Calculations with PET-OMat-S in UPET 0.3.1 are used to search 16 crystals that contain oxygen. The target is a maximum zone-centre phonon frequency without LO shift of 1019 cm⁻¹, with a tolerance of 20 cm⁻¹. One candidate is calculated at a time.

The table below gives the mean nearest-neighbour distance of each candidate, taken from earlier calculations.

```
candidate         structure  mean nearest-neighbour distance (Å)
Ca2NbFeO6              Pmm2                               2.0231
BaMoP2O8              P-3m1                               1.6997
ScAlO3     cubic perovskite                               1.9737
Fe2WMoO8                 P2                               1.9069
Ba2TiMoO6             Fm-3m                               2.1824
Mn2CdSnO6             P-3m1                               1.9930
WSiGeO6                  P2                               1.7076
ZnCoO2                 P3m1                               2.0012
MgTi4NiO8             F-43m                               2.0152
KClO4                 F-43m                               1.7558
ScRuBi2O6                R3                               2.1287
Sr2ZrTaO6            P4/mmm                               2.2116
LiCo2O4              spinel                               1.9087
Ta3SbO10               P4mm                               1.9172
MgCoO2               Pmc2_1                               1.9908
WMoO5                  I4mm                               1.8859
```

Among crystals that contain oxygen, a larger mean nearest-neighbour distance mostly goes with a lower maximum zone-centre phonon frequency without LO shift. We use this to guide the search.

The search starts with ZnCoO2, which gives 517 cm⁻¹.

Too low. We move to a smaller mean nearest-neighbour distance and select BaMoP2O8, with 1.6997 Å. There the value is 1134 cm⁻¹.

A straight line through the two latest results suggests a mean nearest-neighbour distance of about 1.7559 Å. Since KClO4 lies nearest, at 1.7558 Å, it is calculated next. The value is 1016 cm⁻¹.

With this result the target is met. The search ends here.